In this example we had 9 crystals of space group P3m1 and wanted to find one with a density of 3.442 g/cm³, within 0.200 g/cm³. We calculated the density with r2SCAN in GPAW, one candidate at a time.

The table below lists the mean atomic mass of each candidate, which was already known before the search.

| candidate | mean atomic mass (u) |
|---|---|
| MgGeP2 | 39.72 |
| Zr3HfCN3 | 63.27 |
| Ge2Pb5C3 | 121.73 |
| BaGa4Sn | 89.16 |
| Al3P2N | 26.15 |
| InBSb2 | 92.29 |
| Ga5InSb6 | 99.50 |
| Al6Sb2P3N | 42.70 |
| ScGaN2 | 35.67 |

Our choice was guided by earlier results for crystals of space group P3m1. In those, a higher mean atomic mass had mostly come with a higher density.

Our first calculation was for MgGeP2, which gave 2.921 g/cm³. The last value was too low, so we looked for a higher mean atomic mass. With 42.70 u, Al6Sb2P3N fit, and it gave 3.304 g/cm³. The value lay within the tolerance, so this crystal was the one, and the search was complete after two runs.